For TiSiGeO6 (P2), the question is which strain along [001] under uniaxial stress brings the effective hole mass to 2.38 mₑ within 0.01 mₑ. Calculations with r2SCAN in GPAW 26.7.0 were used to find out. It should be said that runs could only be carried out at -3.6, -2.4, -1.2 and 0 %, and no intermediate settings were considered.

At 0 %, the first calculation gives 2.52 mₑ. The first run used the setting at one end of the available range, and the value it gave was too high. This meant that only the settings on one side of it were left to try, so the next run used -1.2 %, which gave 2.45 mₑ. A linear estimate based on the last two runs gives about -2.4 %. The nearest available setting is -2.4 %, and there the result is 2.39 mₑ. The result is within the tolerance of the target, so the search finished after three runs.